## Searching crystals that contain germanium for a target maximum zone-centre phonon frequency without LO shift

We search 12 crystals that contain germanium for one with a maximum zone-centre phonon frequency without LO shift of 215 cm⁻¹, within 20 cm⁻¹. Each candidate is calculated in turn with PET-MAD-S 1.6 in UPET 0.3.1.

The known mean atomic mass of each candidate is given in the following table.

\begin{tabular}{lrr}
\hline
candidate & structure & mean atomic mass (u) \\
\hline
Ga5GePb2 & P3m1 & 104.46 \\
SiGeSn2 & P-4m2 & 84.53 \\
GePb & zinc blende & 139.91 \\
Si2GePb3N8 & Pm & 61.60 \\
SiGe2Pb & R3m & 95.14 \\
ZrWGe4 & P2 & 94.26 \\
Ge3SnS4 & Pmmm & 58.10 \\
Sc2AgGeN4 & P-6m2 & 40.80 \\
BeAg2GeS4 & I-42m & 53.20 \\
InGeBiSe4 & I-4m2 & 101.76 \\
Pd2Pt2Si3Ge & Pm & 94.99 \\
Si3Ge & P2/m & 39.22 \\
\hline
\end{tabular}

For crystals that contain germanium, earlier results suggest that as the mean atomic mass rises, the maximum zone-centre phonon frequency without LO shift tends to fall. That helps in choosing which candidate to try.

The first candidate is ZrWGe4, and its maximum zone-centre phonon frequency without LO shift comes out as 262 cm⁻¹.

Since the value is too high, we move to InGeBiSe4, which has a higher mean atomic mass (101.76 u). The result is 198 cm⁻¹.

This crystal meets the target of 215 cm⁻¹, so the search stops after two runs.